The target is a surface energy of 1.14 J/m² for Si3GeC2 (I-4m2), within 0.02 J/m². The setting to vary is the thickness of a film with (100) faces. Each run uses PBE in the unnamed code. The available settings are 4.9, 6.6, 8.2 and 9.8 Å. No others can be used.

The search begins at 6.6 Å. This gives 1.18 J/m². This is too high. One run does not show which way to go. A second run at 8.2 Å gives 1.13 J/m². This is close enough. The search is complete after two runs.